**The strain along [001] under uniaxial stress at which NbP (I4_1md) reaches a chosen volume per atom**

For NbP (I4_1md), the volume per atom is to be brought to 15.902 Å³, within 0.020 Å³, by choosing the strain along [001] under uniaxial stress. Calculations with PBEsol in CP2K 2026.2 at different settings settle the question. Calculations are available only at -2, -1, 0, +1 and +2 %, so the answer has to be chosen from among these settings.

Starting at +1 %, the result is 15.824 Å³. The result up to now is too low. It is known that stretching a crystal usually gives it more volume, so the setting should be changed in that sense, and we therefore try +2 %, obtaining 15.903 Å³. The result agrees with 15.902 Å³ to within the tolerance, and no further runs are needed.